Goal: find, among 14 films with (11-20) faces, a crystal whose electron affinity is within 0.06 eV of 4.57 eV. The electron affinity of each candidate is calculated separately with PBEsol in Quantum ESPRESSO 7.5.

For each candidate, the band gap is known from earlier calculations:

```
candidate          crystal structure    film  band gap (eV)
VAlC2(11-20)                  P6_3mc   6.6 Å            0.5
GaInAsN(11-20)                  P3m1   5.4 Å            0.2
RbKCl2(11-20)                   R-3m  11.3 Å            4.3
MgZnCd3Te5(11-20)                R3m   4.5 Å            2.2
In4AsP3(11-20)                   R3m  10.5 Å            0.9
AlGaHgO4(11-20)                  R3m   7.8 Å            1.3
Cd4Te2SeS(11-20)                 R3m  11.0 Å            1.2
ZnCd2Te3(11-20)                 P3m1   4.5 Å            2.1
TiTl2F6(11-20)                 P-3m1   8.8 Å            3.7
GaInN2(11-20)                   P3m1   8.4 Å            0.8
Ga4InAs2P3(11-20)                R3m   4.0 Å            1.7
AlP(11-20)                  wurtzite   9.6 Å            1.8
Zn2TeSe(11-20)                  P3m1   6.2 Å            2.1
Cd4As2S(11-20)                  P3m1  11.1 Å            0.5
```

Earlier results show a trend for films with (11-20) faces. Those whose band gap is larger mostly have a smaller electron affinity, and this guides the selection.

First, In4AsP3(11-20) is calculated. Its electron affinity is 4.16 eV. To bring the value up, VAlC2(11-20) is chosen for its smaller band gap of 0.5 eV. It yields 4.11 eV. Contrary to the rule of thumb, VAlC2(11-20) lies further from the target than the previous candidate. The band gap evidently does not decide the outcome alone, and the search goes on. Since the value is below the target, the next candidate has a smaller band gap: GaInAsN(11-20) at 0.2 eV, giving 4.58 eV. The search ends with GaInAsN(11-20), whose value of 4.58 eV is within tolerance.